Among 11 crystals of space group Fmm2, one is sought whose band gap lies within 0.05 eV of 0.45 eV. Each candidate is calculated in turn with PBEsol in VASP. The formation energy of each candidate is known from earlier calculations and is listed below.

```
candidate      formation energy (eV/atom)
MgCu2SiSe2S2                       −0.629
Fe3PtB2                            −0.254
Si3Ge2C3                            0.286
Si3SnO8                            −2.455
MnIn2AgSe2S2                       −0.358
Ag2AuSb3                            0.132
Cs2OsBr3Cl3                        −1.176
In8AsP7                            −0.201
Al2Ga2AsP3                         −0.454
Al3CoCu2                           −0.112
Ca12Bi2Sb3PO3                      −1.650
```

Within crystals of space group Fmm2, the formation energy and the band gap have so far tended to move in opposite directions, those with a higher formation energy mostly having a smaller band gap. This informs the selection.

The calculation of Ag2AuSb3, as first candidate, yields 0.00 eV.

Too low. Moving to a lower formation energy, the search takes In8AsP7, whose formation energy is −0.201 eV/atom, and obtains 0.44 eV.

That identifies the crystal in question, and the search stops here.